Finding the right strain along [111] under uniaxial stress for the volume per atom of Na3PS4 (I-43m)

The goal is to find the strain along [111] under uniaxial stress at which the volume per atom of Na3PS4 (I-43m) comes to 20.430 Å³, give or take 0.007 Å³. The tool for this is PET-MAD-S 1.6+D3(BJ), run in UPET 0.3.1. The calculations could be run only at 0, +1.5, +3 and +4.5 %.

A first run at +4.5 % returns 20.508 Å³.

A known effect guides the next step: stretching a crystal usually gives it more volume. The value so far is too high. So the search moves to +1.5 %. That run gives 20.432 Å³.

That is within the tolerance, so the search ends here.